Crystals of the CsCl type: a search by lattice parameter a

The task is to find, among 14 crystals of the CsCl type, a crystal whose lattice parameter a is 3.109 Å within 0.040 Å. I run LDA in the unnamed code for one candidate after another. The following table gives the known mean atomic mass of every candidate.

| candidate | mean atomic mass (u) |
|---|---|
| TiOs | 119.05 |
| OsSi | 109.16 |
| HfOs | 184.36 |
| GdRh | 130.08 |
| TiCo | 53.40 |
| SrCd | 100.02 |
| RuAl | 64.03 |
| PbTe | 167.40 |
| ZrOs | 140.73 |
| LiH | 3.97 |
| AlRu | 64.03 |
| GaNi | 64.21 |
| HoRh | 133.92 |
| TiPt | 121.47 |

For crystals of the CsCl type, a higher mean atomic mass has mostly gone with a larger lattice parameter a in earlier results, and this guides my choice.

I start with TiOs. The calculation gives 3.039 Å. The result is below the target. I therefore choose GdRh, with a higher mean atomic mass of 130.08 u, and get 3.369 Å. From a linear estimate through the last two results, I expect the target near a mean atomic mass of 121.39 u. The closest remaining candidate is TiPt, at 121.47 u. It yields 3.115 Å. It matches the target of 3.109 Å within the tolerance, so this is the crystal I was looking for.